The aim here is to find the thickness of a film with (010) faces at which the net spin moment per atom of FeCoB2 (Amm2) reaches 0.75 μB within 0.01 μB, using r2SCAN+rVV10 calculations in VASP. The geometries were taken from an earlier relaxation with PBE. Runs are available at 4.3, 5.7, 7.2 and 8.6 Å and at no other settings, which means the setting in question can only be one of these.

The initial run is made at 7.2 Å and gives 0.66 μB. The result falls short of the target, and a second point is needed to tell which way to move. At 4.3 Å, the value is 0.75 μB. This lies within the tolerance, so the search ends here after two runs.